## Selecting a crystal by its Fermi velocity from among crystals that contain cobalt

Which of the 9 crystals that contain cobalt reaches a Fermi velocity of 2.613 ×10⁵ m/s, within 0.050 ×10⁵ m/s? The candidates are calculated in turn with LDA, using Elk 10.4.9. The crystal structures had been relaxed with PBE before these calculations.

The mean atomic mass is already known for each candidate and is listed below.

```
candidate          mean atomic mass (u)
Co2Rh (CdI2 type)                 73.59
TaAlCoNi (P4mm)                   81.39
TiCo (CsCl type)                  53.40
CoRhBiAs (P3m1)                  111.44
Al2Co (I4/mmm)                    37.63
CoSi (CsCl type)                  43.51
TaCoIrRu (Pmmm)                  133.29
TiAlCoNi (P4mm)                   48.12
CaCoO2 (P4/mmm)                   32.75
```

Among crystals that contain cobalt, a higher mean atomic mass has mostly been found together with a higher Fermi velocity in earlier results. The search makes use of this.

For TiAlCoNi, taken first, the result is 2.513 ×10⁵ m/s. The value is below the target, which points to a higher mean atomic mass. Accordingly, Co2Rh (mean atomic mass 73.59 u) is calculated and gives 2.598 ×10⁵ m/s. This agrees with the target of 2.613 ×10⁵ m/s within the tolerance, which identifies the crystal sought after two runs.